Our target is a formation energy of -0.097 eV/atom, within 0.020 eV/atom, among 12 crystals of space group P3m1. Candidates are calculated one at a time with TM in VASP.

The volume per atom of each candidate is known from earlier calculations and is listed below.

| candidate | volume per atom (Å³) |
|---|---|
| ScGa5N6 | 12.00 |
| BeCd5Te4Se2 | 30.24 |
| TiSi2C3 | 11.16 |
| In3NiAg | 19.34 |
| ScIn5N6 | 15.43 |
| In3NiCu | 17.85 |
| AlSiCN | 10.34 |
| In3NiPd | 18.49 |
| InSiCN | 12.52 |
| GaSiCN | 10.74 |
| GaBP2 | 15.50 |
| SiGe3 | 21.54 |

We are guided by earlier results for crystals of space group P3m1, in which a larger volume per atom mostly came with a higher formation energy.

The first candidate is TiSi2C3, with a formation energy of -0.182 eV/atom. Being below the target, this calls for a candidate with a larger volume per atom. InSiCN, at 12.52 Å³, gives -0.120 eV/atom. Since the value is too low, the next candidate should have a larger volume per atom. We chose ScIn5N6, with 15.43 Å³, and found -0.264 eV/atom. Contrary to the rule of thumb, ScIn5N6 takes us further from the target. The volume per atom evidently does not decide everything, and the search goes on. Being below the target, this calls for a candidate with a larger volume per atom. In3NiAg, at 19.34 Å³, gives -0.088 eV/atom. The result falls within the tolerance, so this is the crystal the search was after.